## Candidate search for a specified density among crystals that contain molybdenum

This search looked for a crystal among 10 crystals that contain molybdenum whose density was 12.689 g/cm³ to within 0.300 g/cm³. Each candidate was calculated separately with PBEsol in VASP. Values of mean atomic mass, available in advance for all candidates, are listed here.

```
candidate  structure  mean atomic mass (u)
InMo3          Fm-3m                 100.7
TiMoSnC         Pmm2                  68.6
RuWMoO8           Cm                  46.3
NbMo3N4         C2/m                  54.6
MoSnO5            Pm                  42.1
Cs2MoBr6       Fm-3m                  93.5
TaNbMo2         C2/m                 116.4
Mo3Sb7         Im-3m                 114.0
AuMo3          Fm-3m                 121.2
MoP2          Cmc2_1                  52.6
```

Candidates were picked using a trend seen in earlier results for crystals that contain molybdenum, where those with a higher mean atomic mass mostly showed a higher density. For the first candidate, Cs2MoBr6, the calculated density was 4.688 g/cm³. The value was too low. The search moved to a higher mean atomic mass with AuMo3 (121.2 u), which gave 12.736 g/cm³. AuMo3 met the target with 12.736 g/cm³, after two runs.